### ZrSiO4 (I4_1/amd): minimum direct gap controlled by biaxial strain in the (110) plane

Calculations with r2SCAN+D3(BJ), carried out in the unnamed code, are used to find the biaxial strain in the (110) plane that brings the minimum direct gap of ZrSiO4 (I4_1/amd) to 5.351 eV, within 0.020 eV. Calculations are available only at the following settings: 0, +1.5, +3 and +4.5 %.

At +1.5 %, the starting point, the result is 5.459 eV. The result exceeds the target. To find the direction, a second run follows at +3 % and yields 5.339 eV. That result meets the target of 5.351 eV within the tolerance, so no further runs are needed.